This search goes through 9 crystals of space group I-4m2 that contain phosphorus to find one with a Young's modulus of 110 GPa, within 3 GPa. The Young's modulus is calculated with MACE-MPA-0 in MACE, one candidate at a time.

Here is the formation energy of every candidate, taken from earlier calculations:

```
candidate,formation energy (eV/atom)
In3Sb2P,-0.13
GaTlAsP,-0.08
ErScP2O8,-3.14
Al5As4P,-0.51
Al3As2P,-0.53
Ga5As4P,-0.36
Al3AsP2,-0.58
Al3Ga4As6P,-0.43
CaLiNiP2,-0.85
```

For crystals of space group I-4m2 that contain phosphorus, earlier results show a common pattern: when the formation energy is higher, the Young's modulus is mostly lower. Let's use that to pick candidates.

To start, we calculate Al3Ga4As6P and obtain 93 GPa. Because the result is too low, we choose CaLiNiP2, whose formation energy of -0.85 eV/atom is lower. Its result is 139 GPa. Using a straight line through the two latest results, the estimate is a formation energy of about -0.59 eV/atom. Of the candidates left, Al3AsP2 (-0.58 eV/atom) is closest, and its result is 110 GPa. This crystal matches the target, which ends the search after three runs.